**Searching crystals that contain cobalt for a target net spin moment per atom**

We screened 14 crystals that contain cobalt for a net spin moment per atom of 0.435 μB, within 0.040 μB, by calculating one candidate at a time with PBE in FLEUR. The following table lists the candidates together with their density of states near the Fermi level, taken from earlier calculations.

| candidate | structure | DOS within 0.2 eV of the Fermi level (states/eV per atom) |
|---|---|---|
| Co3Ag | Cu3Au type | 1.1 |
| Mn2Co3Ni3 | P4mm | 1.4 |
| Co4N | Pm-3m | 1.3 |
| CoNiPt2 | Pmmm | 1.2 |
| Co2Ir | I4/mmm | 1.4 |
| TiAlCo6 | P4/mmm | 1.3 |
| CoCuPt | I4mm | 0.9 |
| Co3NiCu2 | Cm | 1.0 |
| Fe3CoB4 | Pm | 0.7 |
| TiAl3Co2 | P-3m1 | 0.9 |
| ScCo4Si | P-6m2 | 1.2 |
| TiTaCoRu | P4mm | 0.7 |
| Mn3Co2Pt5 | P2/m | 0.8 |
| CoAg3 | R-3m | 0.7 |

Candidates were chosen according to earlier findings for crystals that contain cobalt, in which a higher density of states near the Fermi level mostly accompanied a larger net spin moment per atom.

The first candidate was Mn3Co2Pt5, with a calculated net spin moment per atom of 1.655 μB.

As the result was too high, Fe3CoB4 followed, with a lower density of states near the Fermi level of 0.7 states/eV per atom. It gave 0.430 μB.

This value fell within the tolerance, so the crystal was accepted and the search was concluded.